The question here is at which share of Ti replaced by Cr the net spin moment per atom of Ti2CuS4 (spinel) reaches 0.723 μB, within 0.030 μB. We answer it with calculations using PBEsol in VASP 6.6.1. Keep in mind that runs exist for 25, 50, 75 and 100 % only.

A first calculation at 50 % yields 0.414 μB. That is too low, and one run alone does not show which way to go, so a second run is made at 75 %. It gives 0.568 μB.

Right direction, not far enough. The next run is at 100 %, which gives 0.719 μB. Since this is within the tolerance, the search is complete.